Target: a density of states near the Fermi level of 1.003 states/eV per atom ± 0.020 states/eV per atom, among 9 crystals that contain cobalt. Each density of states near the Fermi level is calculated individually with WC in Quantum ESPRESSO. The table lists the mean nearest-neighbour distance of each candidate, taken from earlier calculations.

| candidate | structure | mean nearest-neighbour distance (Å) |
|---|---|---|
| CoAuAs2 | P-3m1 | 2.4630 |
| CoPt | R-3m | 2.6269 |
| FeCoB2 | P2_1/m | 1.9668 |
| AlCoNiIr | F-43m | 2.5067 |
| Co2CuAg | P-6m2 | 2.5224 |
| CoSi | CsCl type | 2.3879 |
| ScCo3B2 | P6/mmm | 2.1545 |
| CoNi2 | CdI2 type | 2.4448 |
| CoSi | NiAs type | 2.2996 |

Earlier results for crystals that contain cobalt show that those with a larger mean nearest-neighbour distance mostly have a higher density of states near the Fermi level. This guides the choice of the next candidate.

The search begins with CoAuAs2, whose density of states near the Fermi level is 0.670 states/eV per atom.

Below the target, so the search turns to a larger mean nearest-neighbour distance. CoPt, at 2.6269 Å, yields 1.014 states/eV per atom.

The search therefore ends here, with this crystal as the one sought.